# Selecting from crystals of space group Fm-3m by target formation energy

Among 10 crystals of space group Fm-3m, the task is to find a crystal whose formation energy is -0.4999 eV/atom to within 0.1000 eV/atom. The formation energy is calculated with LDA, in GPAW 26.7.0, candidate by candidate.

The mean atomic mass of each candidate is already known and is listed below.

| candidate | mean atomic mass (u) |
|---|---|
| BaSrTi2O6 | 42 |
| Ba2FeCoO6 | 49 |
| CsTlCl3 | 89 |
| CsInF3 | 61 |
| Ba2SbAsS6 | 66 |
| NbAlPb2O6 | 63 |
| La2AlRuO6 | 50 |
| Ba2TaAlO6 | 58 |
| Ba2TaRuO6 | 65 |
| AgW3 | 165 |

In crystals of space group Fm-3m, as earlier results show, a higher formation energy mostly accompanies a higher mean atomic mass. The search uses this as a guide.

The first candidate is La2AlRuO6, with a formation energy of -3.0291 eV/atom. The last result is too low, so a crystal with a higher mean atomic mass comes next: CsTlCl3, at 89 u. It gives -1.4936 eV/atom. Below target. Next is AgW3, whose mean atomic mass is higher, at 165 u. It returns 0.6524 eV/atom. Search closed without a match. On the results so far and the rule guiding the search, the wanted crystal should have a mean atomic mass between 89 u and 165 u, but none of the untried candidates falls within that range. The nearest result was that of CsTlCl3, at -1.4936 eV/atom.